Among 12 crystals that contain zinc, we look for one with a band gap of 1.8 eV, within 0.1 eV. Each candidate is calculated in turn with SCAN in GPAW. The geometries come from an earlier relaxation with r2SCAN. For every candidate, the mean atomic mass is known in advance:

| candidate | mean atomic mass (u) |
|---|---|
| Zn2Al3InO8 (R-3m) | 32.5 |
| ZnSnS2 (P-4m2) | 62.1 |
| ZnBeTeS (Cm) | 58.5 |
| ZnIn2SnSb4 (I-42m) | 112.6 |
| ZnCd3S4 (P-43m) | 66.4 |
| Zn3SeS2 (P3m1) | 56.5 |
| LiZnGa2 (P2/m) | 52.9 |
| Mg3Zn2CdO6 (Pm) | 34.3 |
| MgZnPI (Pmm2) | 61.9 |
| ZnPbS2 (P-4m2) | 84.2 |
| Ca2ZnO3 (P-6m2) | 32.3 |
| ZnCdSe2 (P3m1) | 83.9 |

Among crystals that contain zinc, a higher mean atomic mass has mostly gone with a smaller band gap in earlier results, and the search uses this.

The calculation for ZnCdSe2, the first candidate, gives 1.1 eV. The result is below the target. We turn to ZnCd3S4, whose mean atomic mass is lower at 66.4 u, and obtain 1.6 eV. A straight line through the last two results puts the target at a mean atomic mass of about 59.4 u. Of the remaining candidates, ZnBeTeS comes nearest, with 58.5 u, and it gives 2.1 eV. The last two results, joined by a straight line, reach the target at a mean atomic mass of about 63.2 u. Next comes ZnSnS2, the closest left at 62.1 u, which gives 0.2 eV. Too low. The next candidate should have a lower mean atomic mass, so we take MgZnPI (61.9 u). Its result is 1.8 eV. The search stops here, since this crystal meets the requirement. It took five runs.